Tuning the volume per atom of Mg2Cd4Se3S3 (P3m1) by pressure

We want to find the pressure at which the volume per atom of Mg2Cd4Se3S3 (P3m1) reaches 23.872 Å³, within 0.100 Å³. To answer this, we run calculations with PET-MAD-S 1.6 in UPET. Only the settings 0, 2, 4, 6 and 8 GPa are open to us for calculations.

At 8 GPa, our first run yields 23.307 Å³. The current value is too low, and pressure lowers the volume per atom. The next setting is therefore 4 GPa. It returns 24.549 Å³. A straight line through the last two runs reaches the target at about 6.2 GPa. The nearest available setting is 6 GPa, which gives 23.887 Å³. Since the value is within the tolerance, the search ends.